Question: which of 14 crystals that contain copper has a mean nearest-neighbour distance of 2.336 Å, within 0.020 Å? The mean nearest-neighbour distance is calculated with PBEsol in Quantum ESPRESSO, one candidate at a time.

Candidates and their known mean atomic mass:

| candidate | structure | mean atomic mass (u) |
|---|---|---|
| GaCuO2 | Cmc2_1 | 41 |
| GaCu3 | Cu3Au type | 65 |
| Cs2CuF6 | Fm-3m | 49 |
| NaCu2 | cubic Laves | 50 |
| CuSiC | half-Heusler | 35 |
| Al5NiCuRu3 | Pm | 56 |
| Al3CuRu2 | P4/mmm | 58 |
| CoCu | CsCl type | 61 |
| Al4Ni3Cu2Ir | P3m1 | 60 |
| CoNiCuPt | Pmmm | 94 |
| LiTaCu2S4 | P-42m | 55 |
| CoCu3 | Cu3Au type | 62 |
| NiCuSn2 | P3m1 | 90 |
| Al3CuP2Se2 | P-4m2 | 46 |

The choice rests on earlier results for crystals that contain copper. In these, the mean atomic mass and the mean nearest-neighbour distance mostly rise together. Start with Al3CuRu2. Result: 2.541 Å. The last result is too high. So a crystal with a lower mean atomic mass is next: GaCuO2, with 41 u. It gives 1.874 Å. By a linear estimate the target lies at a mean atomic mass near 53 u. Among those left, LiTaCu2S4 is closest (55 u). Its result: 2.330 Å. The tolerance is met, so this is the crystal we wanted.